The share of Ti replaced by Hf that gives TiN (rock salt) a chosen transverse speed of sound

Calculations with LDA, run in the unnamed plane-wave code, were used to find the share of Ti replaced by Hf that brings the transverse speed of sound of TiN (rock salt) to 3.928 km/s, allowing a deviation of 0.100 km/s. For this question the available runs cover 0, 25, 50, 75 and 100 % only.

A first calculation at 0 % returns 6.197 km/s. Too high at the extreme setting, so the next run moves inward. At 50 % the result is 4.294 km/s. Still short of the target after a step in the right direction, the next run goes on to 100 % and gives 3.533 km/s. Taking a straight line through the previous two runs, the target falls at about 74 %, and the closest setting that can be used, 75 %, produces 3.868 km/s. The value is close enough to the target of 3.928 km/s, which ends the search after four runs.